Among 16 crystals of space group I-42d, one with a formation energy of -3.0062 eV/atom, within 0.1000 eV/atom, was searched for by calculating candidates one by one with RPA@r2SCAN in VASP. All calculations were performed on structures relaxed beforehand with r2SCAN.

The table below lists the known mean atomic mass of each candidate.

```
candidate  mean atomic mass (u)
LiBS2                      20.5
AuBS2                      68.0
CuAsN2                     41.6
ZnSiP2                     38.9
Al2CS                      24.5
NaPN2                      20.5
AgAsN2                     52.7
SiSnP2                     52.2
CuPN2                      30.6
AgPN2                      41.7
B2SeC                      28.2
AgBO2                      37.7
SiO2                       20.0
BSi2As                     35.5
LiBO2                      12.4
CdSiP2                     50.6
```

Among crystals of space group I-42d, a higher mean atomic mass has mostly gone with a higher formation energy in earlier results. The search was guided by this relation.

1. Starting with Al2CS, we obtain a formation energy of -0.8482 eV/atom.
2. Being too high, the value calls for a lower mean atomic mass. For SiO2, with 20.0 u, the result is -3.0405 eV/atom.

The search among crystals stopped here, with the sought crystal identified after two runs.